Tuning the volume per atom of Sn4Se5S3 (Cm) by varying the biaxial strain in the (010) plane

For Sn4Se5S3 (Cm), which biaxial strain in the (010) plane gives a volume per atom of 25.3 Å³, to within 0.1 Å³? Calculations with PET-MAD-S 1.6, run in UPET, will tell us. Calculations can only be run at the following settings: -2, -1, 0, +1 and +2 %.

A first run at 0 % yields 25.7 Å³. Our value is too high. It is known that stretching a crystal usually gives it more volume, so the search continues with −2 %. This gives 25.0 Å³. A straight line through the last two runs reaches the target at about −1.1 %. The nearest available setting is −1 %, which gives 25.3 Å³. This is within the tolerance, so the search stops here.